In-plane stress of NiPd (R-3m) as a function of biaxial strain in the (0001) plane

Which biaxial strain in the (0001) plane gives NiPd (R-3m) an in-plane stress of 3.13 GPa, to within 0.70 GPa? Calculations with MACE-MPA-0 in MACE 0.3.16 are used to find out. Consider only -2, -1, +1 and +2 %, since runs at any other setting are not possible here.

We begin at -2 % and obtain -7.86 GPa. The current result is too low. It is known that more stretching needs more tensile stress. The search therefore moves to -1 %, which gives -3.60 GPa. A straight line through the last two runs reaches the target at about +0.6 %. The nearest available setting is +1 %, which gives 3.04 GPa. The result is within the tolerance of the target value, so no further run is needed. The search took three runs.